This part of the work searches over biaxial strain in its plane for HfSeS (single layer) until its ionisation energy matches 6.29 eV to within 0.01 eV, using r2SCAN calculations in VASP 6.6.1. We can carry out the calculations at 0, +0.8, +1.6 and +2.4 %, and at no other settings.

At +0.8 %, the starting point, the result is 6.22 eV. Since the value is too low and one run can't show the direction, we checked +2.4 % as well, which gives 6.36 eV. The linear estimate from the two most recent runs is about +1.60 %, so we went to the nearest available setting, +1.6 %. That gives 6.29 eV. That result falls inside the tolerance, which completes the search.

Here are all the runs so far, in the order they were made.

| strain (%) | ionisation energy (eV) |
|---|---|
| 0.8 | 6.22 |
| 2.4 | 6.36 |
| 1.6 | 6.29 |